Which biaxial strain in the (0001) plane brings the mean nearest-neighbour distance of ScGe2SbTe5 (P3m1) to 2.937 Å within 0.001 Å? Runs with rev-vdW-DF2 in VASP 6.6.1 answer this. The available settings are -1, -0.5, 0, +0.5 and +1 %. No other settings can be run.

We start at 0 %. The result is 2.932 Å. The value so far is too low. Since stretching a crystal usually moves its atoms apart, the next setting is +0.5 %. It gives 2.937 Å. This lies within the tolerance of the target. The search took two runs.